Among 10 crystals that contain silver, which has a density of 2.16 g/cm³, within 0.20 g/cm³? To find out, we calculated the density of one candidate at a time with PET-OMat-S in UPET. The table below lists the mean atomic mass of each candidate, which is already known.

```
candidate	structure	mean atomic mass (u)
CoCu3Ag	Imm2	71.49
MgAg2SiS4	Pmn2_1	49.55
NiAg3	P-6m2	95.58
K5AgS3	P-62m	44.39
Al5Cu3Ag2	C2/m	54.13
Al2CuAg2	C2/m	66.65
Al2Cu3Ag3	Pmm2	71.03
Ag3Au	Cmmm	130.15
Cd7Ag	Fm-3m	111.84
InAg	Pmma	111.34
```

Earlier results for crystals that contain silver show that those with a higher mean atomic mass mostly have a higher density. We use this to guide the choice of candidates.

For the first candidate, Cd7Ag, the calculation yields a density of 8.52 g/cm³. Too high a value calls for a lower mean atomic mass. The next candidate is MgAg2SiS4, at 49.55 u, and it gives 3.73 g/cm³. Since the result is too high, we moved to a lower mean atomic mass and calculated K5AgS3 (44.39 u), obtaining 2.18 g/cm³. The calculation for K5AgS3 gives 2.18 g/cm³, which is close enough to 2.16 g/cm³. This took three runs in all.